Finding the pressure that gives Si7Ge2C5 (R3m) a chosen lattice parameter c

At which pressure does the lattice parameter c of Si7Ge2C5 (R3m) reach 71.2849 Å? We allow a tolerance of 0.1000 Å and find the answer with rVV10 calculations in Quantum ESPRESSO. To answer this, we work with a short list of settings: 0, 1, 2 and 4 GPa. No other settings can be used for the runs.

As a starting point we choose 0 GPa, and the calculation gives 72.0095 Å.

The value so far is too high. We know that pressure usually shortens the lattice parameters, so the next setting should lie on the side this points to. We try 1 GPa, which gives 71.2172 Å. That result lies within the tolerance, and we can stop here. The search took two runs.